We look for the share of Si replaced by Ge that brings the density of CoSi (CsCl type) to 8.387 g/cm³, to within 0.100 g/cm³, calculating with PBEsol in VASP. The settings available for the runs were 0, 25, 50, 75 and 100 %, and no others.

Our first run is at 50 %, and it comes out at 8.092 g/cm³. The value is below the target. With only one run we cannot tell which direction helps, so we try 25 % as well, which gives 7.528 g/cm³. Since the result moved away from the target, we try the other side at 75 %. The result is 8.627 g/cm³. The results for 50 % and 75 %, two neighbouring settings, bracket the target of 8.387 g/cm³, but each lies outside the tolerance. The nearest is the one for 75 %, which gives 8.627 g/cm³. A straight line between the two results crosses the target at about 64 %.